**Tuning the Fermi velocity of Ti2CN (Pmm2) by biaxial strain in the (100) plane**

The aim of this series is to determine at which biaxial strain in the (100) plane the Fermi velocity of Ti2CN (Pmm2) reaches 2.149 ×10⁵ m/s, within 0.010 ×10⁵ m/s. Calculations with WC in FLEUR are used to answer this. Before the present calculations, PBE had been used to relax the crystal structures. Only the settings -1.2, 0, +1.2 and +2.4 % are open to calculation in the present work.

The initial run was made at 0 % and produced 2.262 ×10⁵ m/s. As the value is too high and the direction of the dependence is not yet known, a second run followed at -1.2 %, with the result 2.314 ×10⁵ m/s. A straight line through the last two runs reaches the target at about +2.6 %. The nearest available setting is +2.4 %, which gave 2.129 ×10⁵ m/s. Since the target falls between the values obtained at 0 % and +2.4 %, an intermediate setting, +1.2 %, was chosen next. The result was 2.183 ×10⁵ m/s. No setting was found. The settings +1.2 % and +2.4 % are neighbours, and their results enclose the target of 2.149 ×10⁵ m/s, but each lies outside the tolerance. The result of +2.4 %, 2.129 ×10⁵ m/s, is the closer one. By linear interpolation, the target corresponds to approximately +2.0 %.